### Finding the pressure that gives Ir (fcc) the wanted Fermi velocity

At which pressure does the Fermi velocity of Ir (fcc) reach 8.0 ×10⁵ m/s, within 0.1 ×10⁵ m/s? To answer this, we ran PBE calculations in Quantum ESPRESSO. We only have calculations at 0, 5, 10 and 15 GPa, so those are the settings to choose from.

The first run, at 0 GPa, gives 7.5 ×10⁵ m/s. At the end of the range, the first run gave a value that is too low. That leaves settings on one side only. Next is 10 GPa, which gives 7.8 ×10⁵ m/s. Drawing a straight line through the last two results puts the target near 16.7 GPa. The nearest setting we can use is 15 GPa, with a result of 8.0 ×10⁵ m/s. That is within the tolerance, so the search stops here.